A target longitudinal speed of sound among crystals of two elements

For 12 crystals of two elements, the question is which one has a longitudinal speed of sound of 6.39 km/s, give or take 0.20 km/s. The longitudinal speed of sound of each candidate is calculated in turn with MACE-MPA-0 in MACE.

From earlier calculations, the candidates have the following values of the volume per atom.

```
candidate           volume per atom (Å³)
AlPd3 (Cu3Au type)                  15.0
Ge7C (Cm)                           20.2
Ni5Pd (C2/m)                        11.8
Gd2O3 (P-3m1)                       14.4
Al2Ru (I4/mmm)                      13.8
AgAu (P4/mmm)                       18.0
In4Cu (Ccce)                        23.9
Zr4N3 (R3m)                         14.1
NbO2 (fluorite)                     10.8
Ti3N2 (R-3m)                        11.2
Fe7Co (C2/m)                        11.8
Ni3Pt5 (Cmm2)                       14.1
```

Guided by earlier results for crystals of two elements, the search assumes that a larger volume per atom mostly means a lower longitudinal speed of sound.

First in line is Gd2O3, with a longitudinal speed of sound of 4.71 km/s. The result falls short of the target. Moving to a smaller volume per atom, the next candidate is NbO2 (10.8 Å³), which gives 7.47 km/s. Since the value is above the target, a candidate with a larger volume per atom is chosen: Zr4N3, at 14.1 Å³. Its result is 6.34 km/s. That makes it the crystal sought, and the search stops after three runs.